# ZnS (zinc blende): setting heat capacity at 300 K by share of S replaced by O

This search looks for the share of S replaced by O at which the heat capacity at 300 K of ZnS (zinc blende) comes to 21.1 J/(K·mol of atoms), to within 0.1 J/(K·mol of atoms). PET-OMAD-S calculations, run in UPET. The available settings are 0, 25, 50, 75 and 100 %, and no others can be run.

The first calculation, at 50 %, returns 21.7 J/(K·mol of atoms). Result too high, direction unknown. At 25 %: 22.2 J/(K·mol of atoms). Drawing a line through the last two results gives about 80 %. At 75 % the result is 21.1 J/(K·mol of atoms). Close enough to the target of 21.1 J/(K·mol of atoms). Search finished.